Among 12 crystals of space group P6_3mc, we seek one whose mean nearest-neighbour distance is 3.000 Å, to within 0.040 Å. Runs in VASP 6.6.1 with r2SCAN give the mean nearest-neighbour distance candidate by candidate. The following list shows the mean atomic mass, known for all candidates.

| candidate | mean atomic mass (u) |
|---|---|
| Cd2TeS | 96 |
| In2BN3 | 47 |
| Ga2InAs3 | 80 |
| ZnPbSeS | 96 |
| LaAuPb | 181 |
| LaAuSn | 152 |
| HgS | 116 |
| RbCdBr3 | 88 |
| Ga2InN3 | 49 |
| KSnBi | 122 |
| LiSnN | 47 |
| Ga2InP3 | 58 |

The choice follows a trend seen in earlier results for crystals of space group P6_3mc. Those with a higher mean atomic mass mostly have a larger mean nearest-neighbour distance.

The first calculation treats Ga2InN3 and yields 1.974 Å.

Since the value is too low, we choose LaAuSn, whose mean atomic mass is higher at 152 u. Its result is 2.939 Å.

The result falls short of the target. We move to a higher mean atomic mass and pick LaAuPb (181 u), which gives 3.000 Å.

This crystal is the one the search looks for, and the search ends after three runs.